## Locating the share of Co replaced by Ni at which MnAlCoSi (F-43m) attains a given density

To establish the share of Co replaced by Ni that gives MnAlCoSi (F-43m) a density of 6.23 g/cm³ (tolerance 0.01 g/cm³), a series of PBE calculations was performed with the unnamed code. Runs are available at 0, 25, 50, 75 and 100 % and at no other settings.

The search started at 100 %, where the value obtained was 6.12 g/cm³.

The result at the limiting setting was too low, which left a single direction open for the search. The value obtained with 50 % was 6.20 g/cm³.

A straight line through the last two points reaches the target at about 31 %. The nearest available setting is 25 %, which gave 6.23 g/cm³.

The result is within the tolerance, and no further runs were needed. In total the search took three runs.

The table below lists all runs described above in the order in which they were carried out.

\begin{tabular}{lr}
\hline
share replaced (\%) & density (g/cm³) \\
\hline
100 & 6.12 \\
50 & 6.20 \\
25 & 6.23 \\
\hline
\end{tabular}